Among 9 crystals of space group Fm-3m, which one has a band gap of 1.00 eV, to within 0.20 eV? Each candidate is calculated in turn with PW91, using ABINIT. Before these calculations, all structures were relaxed using PBEsol.

For every candidate, the mean atomic mass is already known and is given in the following table.

| candidate | mean atomic mass (u) |
|---|---|
| KNa2ScF6 | 24.4 |
| KNa2BiF6 | 40.8 |
| Ba2ZrTiO6 | 51.0 |
| KNa2AlF6 | 22.6 |
| K2NbBiO6 | 47.6 |
| K2NbSbO6 | 38.9 |
| K2TaNbO6 | 44.8 |
| Cs2CdPbF6 | 69.9 |
| Cs2InAgCl6 | 70.1 |

Previous work on crystals of space group Fm-3m shows that a higher mean atomic mass mostly comes with a smaller band gap, which gives us a sensible order in which to try the candidates. First, KNa2AlF6 is calculated, giving a band gap of 5.45 eV. Since the value is too high, we try Cs2CdPbF6, whose mean atomic mass is higher at 69.9 u. The result is 3.69 eV. This is too high, so the next candidate should have a higher mean atomic mass: Cs2InAgCl6, with 70.1 u. It gives 0.88 eV. The target of 1.00 eV is met within the tolerance, so this is the crystal we wanted.